### Searching crystals that contain tellurium for a target net spin moment per atom

We search among 9 crystals that contain tellurium for one with a net spin moment per atom of 0.24 μB within 0.01 μB, computing one candidate at a time with LDA in SIESTA. The crystal structures stem from an earlier relaxation with PBE+D3(BJ). For each candidate, the density of states near the Fermi level is known from earlier calculations. The table lists these values.

```
candidate         DOS within 0.2 eV of the Fermi level (states/eV per atom)
ReMoTeS3 (P3m1)                                                       0.492
VMoTe2S2 (P3m1)                                                       0.368
VMoTeS3 (P3m1)                                                        0.493
VWTe2Se2 (P3m1)                                                       0.334
VPtTe4 (P2/m)                                                         0.661
VPtTe4 (C2/m)                                                         0.603
HfVPtTe6 (P3m1)                                                       0.506
VSnTe2S2 (P-6m2)                                                      0.434
VSnTe4 (P3m1)                                                         0.775
```

The choice follows a trend seen in earlier results for crystals that contain tellurium. Those with a higher density of states near the Fermi level mostly also have a larger net spin moment per atom.

The first candidate is ReMoTeS3, and its net spin moment per atom comes out as 0.00 μB. Too low. Next comes VSnTe4, with a higher density of states near the Fermi level of 0.775 states/eV per atom. We obtain 0.25 μB. With its value inside the tolerance around the target of 0.24 μB, this crystal completes the search after two runs.